The task is to find which of 12 crystals of space group Pmc2_1 has a volume per atom of 8.0 Å³, within 0.6 Å³. We calculate the volume per atom one candidate at a time with PBE in VASP. The following table gives the mean atomic mass of every candidate.

| candidate | mean atomic mass (u) |
|---|---|
| TaNbN2 | 75 |
| Cu2IBr | 83 |
| Mn2Ni2SiGe | 55 |
| Mn2FeCoP2 | 48 |
| WGeO5 | 48 |
| FeCoC2 | 35 |
| Fe2Ni2SiP | 48 |
| TbCoPb | 142 |
| ZnCuS2 | 48 |
| PdRuSi2 | 66 |
| CoNi3Si4 | 43 |
| BiSbSe3 | 114 |

Among crystals of space group Pmc2_1, those with a higher mean atomic mass mostly have a larger volume per atom, according to earlier results. We use this to choose the next candidate.

We start with TaNbN2, which gives 13.0 Å³. The result exceeds the target. We move to a lower mean atomic mass and take Mn2FeCoP2 (48 u), which yields 11.3 Å³. Above target. Next comes FeCoC2, with a lower mean atomic mass (35 u), and the result is 8.1 Å³. This crystal satisfies the target of 8.0 Å³ within the tolerance, and the search closes after three runs.